The goal is a density of 7.51 g/cm³ for LiTaO3 (R3c), with a tolerance of 0.01 g/cm³. We vary the strain along [1-100] under uniaxial stress and calculate each case with PET-OMAD-S in UPET. Not every setting can be computed. The runs are limited to -1, 0, +1 and +2 %.

A first calculation at 0 % gives 7.47 g/cm³. Here the result is too low. Since stretching a crystal usually lowers its density, we can tell where to look rather than guess. The next run uses −1 %, and it yields 7.51 g/cm³. This meets the target of 7.51 g/cm³ within the tolerance. The search took two runs.